At what strain along [1-100] under uniaxial stress does GaMo2C (P6_3/mmc) reach a volume per atom of 12.994 Å³, to within 0.007 Å³? I run PBEsol calculations in VASP to answer that. Keep in mind that the setup allows -2.4, -1.6, -0.8 and 0 % and nothing else.

The first run, at 0 %, gives 13.037 Å³.

At this point the result is too high, and stretching a crystal usually gives it more volume. That points to -0.8 %, and the run there gives 12.991 Å³.

That result is close enough to 12.994 Å³, and the search ends after two runs.